This search looks for a crystal with a maximum zone-centre phonon frequency without LO shift of 159.2 cm⁻¹, within 20.0 cm⁻¹, among 9 crystals of space group P4/mmm. The maximum zone-centre phonon frequency without LO shift is calculated with PBE in GPAW, one candidate at a time.

The following table lists the volume per atom of each candidate. These values come from earlier calculations.

\begin{tabular}{lr}
\hline
candidate & volume per atom (Å³) \\
\hline
Ti2SnPbO6 & 12.4 \\
GaAgTeSe & 23.2 \\
TiVC2 & 9.6 \\
GePb3Se4 & 28.3 \\
TaNbW2 & 17.0 \\
YHF2 & 20.1 \\
NaAgCl2 & 22.4 \\
NbCu & 15.1 \\
CsRb & 101.8 \\
\hline
\end{tabular}

For crystals of space group P4/mmm, earlier results show a trend. Where the volume per atom is larger, the maximum zone-centre phonon frequency without LO shift is mostly lower. The choice of candidates follows this trend.

1. The first candidate is CsRb. Its maximum zone-centre phonon frequency without LO shift comes out as 43.0 cm⁻¹.
2. The target is higher than this result. The next choice is GePb3Se4, whose volume per atom is smaller, at 28.3 Å³. It gives 152.1 cm⁻¹.

This is the crystal the search was looking for. It was found after two runs.